Choosing the thickness of a film with (11-20) faces that gives ZnCdSe2 (R3m) a target minimum direct gap

We want the thickness of a film with (11-20) faces that brings the minimum direct gap of ZnCdSe2 (R3m) to 1.58 eV, with a tolerance of 0.03 eV. To find it, we run calculations with PBEsol in Quantum ESPRESSO at several settings. The available settings are limited to 4.1, 6.2, 8.3 and 10.3 Å.

The first run, at 6.2 Å, gives 1.65 eV. We are above the target and need a second point to find the direction. At 4.1 Å, the result is 2.10 eV. That step was in the wrong direction, so we try 8.3 Å instead. It gives 1.57 eV. We are within the tolerance now, and the search stops.

The runs described above are summarised below, from first to last.

```json
[
  {"thickness (Å)": 6.2, "minimum direct gap (eV)": 1.65},
  {"thickness (Å)": 4.1, "minimum direct gap (eV)": 2.10},
  {"thickness (Å)": 8.3, "minimum direct gap (eV)": 1.57}
]
```